To find the share of Te replaced by S that brings the lattice parameter c of Cd4TeSe3 (Cm) to 7.484 Å within 0.010 Å, a series of PBEsol calculations was run in SIESTA 5.4.2. Calculations are, however, available only at 0, 33.3, 66.7 and 100 %, so the answer must be drawn from these settings alone.

At 33.3 %, the calculation yields 7.551 Å.

The result lies above the target, but one run cannot indicate the direction to move. A second run at 66.7 % gives 7.486 Å.

This agrees with the target of 7.484 Å to within the tolerance, and the search ends after two runs.